Adjusting biaxial strain in the (001) plane to reach a target volume per atom for La2YAl3O9 (P4/mmm)

Using r2SCAN in VASP 6.6.1, I search for the biaxial strain in the (001) plane that gives La2YAl3O9 (P4/mmm) a volume per atom of 10.697 Å³, with a tolerance of 0.020 Å³. Only the following settings can be used for a run: -0.75, 0, +0.75 and +1.5 %.

The run at 0 % comes first and gives 10.551 Å³.
The value so far is too low. Since stretching a crystal usually gives it more volume, I moved to +1.5 %, which gave 10.758 Å³.
The straight line through the last two results crosses the target at about +1.06 %. At the nearest setting, +0.75 %, I get 10.654 Å³.
Between the neighbouring settings +0.75 % and +1.5 % the result passes 10.697 Å³, but it lands within the tolerance at neither. The nearest result is 10.654 Å³, at +0.75 %. A straight-line estimate places the target at about +1.06 %.